This search uses PBE in SIESTA 5.4.2 to find the pressure at which VMnO3 (R-3) reaches a mean nearest-neighbour distance of 1.9089 Å within 0.0005 Å. Runs were not possible at arbitrary settings. We could use 0, 1.5, 3 and 6 GPa and no others.

We begin at 6 GPa and obtain 1.9038 Å. The result so far is too low. Since pressure usually brings the atoms closer together, the next setting should lie on the side that corrects this, so we ran 3 GPa, which gave 1.9088 Å. That is close enough to the target of 1.9089 Å, and no further runs were needed. In total the search took two runs.